### Which biaxial strain in the (100) plane gives WSn3O8 (Pmmm) the volume per atom we want

You want to know what biaxial strain in the (100) plane brings the volume per atom of WSn3O8 (Pmmm) to 12.315 Å³, give or take 0.010 Å³. I find out with PBEsol in VASP. The available runs cover -0.5, 0, +0.5 and +1 %, with nothing in between.

The first run, at 0 %, gives 12.247 Å³. At this point the result is too low, and stretching a crystal usually gives it more volume. That points to +0.5 %, and the run there gives 12.320 Å³.

That result is close enough to 12.315 Å³, and the search ends after two runs. By interpolation between the runs, the value would be exactly 12.315 Å³ at about +0.466 %.